**Crystals of three elements screened for a target band gap**

This entry records the search for a crystal, among 8 crystals of three elements, with a band gap of 4.2 eV, within 0.1 eV. The band gap is calculated with PBEsol+D3 in GPAW, one candidate at a time. The structural parameters on which these values rest were obtained in an earlier relaxation with HSE06+D3.

The table below gives the known mean atomic mass for every candidate.

```
candidate   structure  mean atomic mass (u)
AlIn2Se3           P1                  82.3
AlSbI6           C2/m                 113.8
Ga8Se5S3         P3m1                  65.6
Bi2S2O         P4/nmm                  99.6
Sb3As5Se12         Pm                  84.4
AlSbBr6          C2/m                  78.5
AsOF               Cc                  36.6
GaHgCl4           P-1                  68.7
```

The search is guided by earlier results for crystals of three elements: in these, a higher mean atomic mass is mostly accompanied by a smaller band gap.

Calculated first, AlIn2Se3 gives a band gap of 0.9 eV. This lies below the target. With its lower mean atomic mass of 36.6 u, AsOF is calculated next and gives 4.2 eV. AsOF meets the target, with 4.2 eV, after two runs.